Matching a wanted volume per atom for ZnBeS2 (P3m1) by adjusting the strain along [0001] under uniaxial stress

The task is to find the strain along [0001] under uniaxial stress that puts the volume per atom of ZnBeS2 (P3m1) at 17.13 Å³, with a tolerance of 0.02 Å³. We calculate with rSCAN, using GPAW. The available settings are -2, -1, 0, +1 and +2 %. There are no runs at any other setting.

At -1 %, the result is 16.85 Å³. The value so far is too low. Since stretching a crystal usually gives it more volume, the next setting to try is +1 %, on the side that this points to. It gives 17.04 Å³. Draw a straight line through the last two points: it hits the target near +1.9 %. We take +2 %, the closest setting, and get 17.14 Å³. That meets the target of 17.13 Å³ within the tolerance, which ends the search.

For reference, the runs just described, in the order they were carried out:

```
strain (%)  volume per atom (Å³)
-1                         16.85
1                          17.04
2                          17.14
```